The aim is to find the pressure at which the density of YSe (rock salt) equals 5.95 g/cm³ to within 0.01 g/cm³. Calculations were performed with PW91 in Quantum ESPRESSO. The computed settings are restricted to 0, 1, 2, 3 and 4 GPa.

The search starts at 0 GPa, with a result of 5.82 g/cm³. It is known that pressure raises the density. As the value so far is too low, the next run used 2 GPa and yielded 5.96 g/cm³.

The deviation from the target of 5.95 g/cm³ is within the tolerance, and the search ends after two runs. Exactly 5.95 g/cm³ is expected at about 1.86 GPa, as interpolated between the runs.